The question is which of 11 crystals that contain cadmium has a minimum direct gap of 1.42 eV, within 0.07 eV. The minimum direct gap is calculated with PBE+D3(BJ) in Quantum ESPRESSO, one candidate at a time. The underlying structures are those obtained from an earlier relaxation with PBE. The following table lists the candidates with their previously known mean atomic masses.

```
candidate,structure,mean atomic mass (u)
MgCdSeS,P3m1,62
MgCd2Te2S,Imm2,89
CdZnS2,Pmc2_1,60
CdTe,wurtzite,120
Cd3HgSe2S2,Pmm2,95
CdHgS2,P-4m2,94
Mg3CdSeS3,Amm2,45
Zn2Cd2TeSe3,Pmm2,90
CdSeO4,Cmcm,43
Zn2CdTe3,P3m1,104
GaInCdO4,R3m,52
```

Among crystals that contain cadmium, a higher mean atomic mass has in earlier results mostly gone with a smaller minimum direct gap, which served as a guide in choosing the next candidate.

For Zn2CdTe3, the first crystal calculated, the minimum direct gap is 0.75 eV.

Too low a value calls for a lower mean atomic mass, so MgCd2Te2S, with 89 u, follows and gives 0.86 eV.

The result lies below the target, and the search moves to a lower mean atomic mass. For MgCdSeS (62 u) the calculation yields 1.35 eV.

Its result meets the target of 1.42 eV within the tolerance, which identifies it as the crystal sought.